Finding a crystal with a chosen minimum direct gap among crystals of two elements

Our goal is a crystal with a minimum direct gap of 1.80 eV, within 0.20 eV, chosen from 11 crystals of two elements. The calculations use PBE+D3 in CP2K 2026.2, and we run them for one candidate at a time. The atomic positions and cell shapes come from an earlier relaxation with PBE. The table below lists the mean atomic mass of each candidate, which is already known:

| candidate | structure | mean atomic mass (u) |
|---|---|---|
| SiO2 | fluorite | 20.03 |
| In2S3 | R-3c | 65.16 |
| SiO2 | I4/mmm | 20.03 |
| SnO2 | I4/m | 50.24 |
| SnC | zinc blende | 65.36 |
| TeO2 | P2_12_12_1 | 53.20 |
| SiO2 | Pna2_1 | 20.03 |
| Ge3N4 | P6_3/m | 39.13 |
| Li3P | P6_3/mmc | 12.95 |
| AgP2 | P2_1/c | 56.61 |
| Al2O3 | R-3c | 20.39 |

Earlier results for crystals of two elements show that those with a higher mean atomic mass mostly have a smaller minimum direct gap. We can use this to guide our choice among the candidates.

1. We start with Al2O3, whose minimum direct gap comes out as 5.83 eV.
2. To bring the value down, a crystal with a higher mean atomic mass is needed. AgP2, with a mean atomic mass of 56.61 u, gives 0.63 eV.
3. The last two results define a straight line, and that line meets the target at a mean atomic mass of about 48.46 u. Of the remaining candidates, SnO2, with 50.24 u, is the best match. It gives 1.72 eV.

We can stop here: this crystal meets the target of 1.80 eV.